### Tuning the volume per atom of BN (zinc blende) by strain along [110] under uniaxial stress

The question is at which strain along [110] under uniaxial stress the volume per atom of BN (zinc blende) reaches 5.936 Å³, within 0.010 Å³. I answer it with PBEsol calculations in GPAW. The settings open to me are -2.4, -1.2, 0, +1.2 and +2.4 %. Nothing in between can be run.

Starting point: −2.4 %, with a result of 5.744 Å³.

Status: the value is too low. From physics, stretching a crystal usually gives it more volume. I therefore ran −1.2 % next, which returned 5.799 Å³.

Closer, but still short of the target. Going further, to 0 %, gives 5.854 Å³.

The direction was right, but the step was too short. The next run is at +1.2 %, with 5.908 Å³.

That step went the right way but not far enough, so I moved on to +2.4 %. It gives 5.962 Å³.

I found no setting that works. +1.2 % and +2.4 % are adjacent settings whose results bracket 5.936 Å³, yet both miss it by more than the tolerance. The nearer one is +2.4 %, at 5.962 Å³. Linear interpolation puts the target at roughly +1.8 %.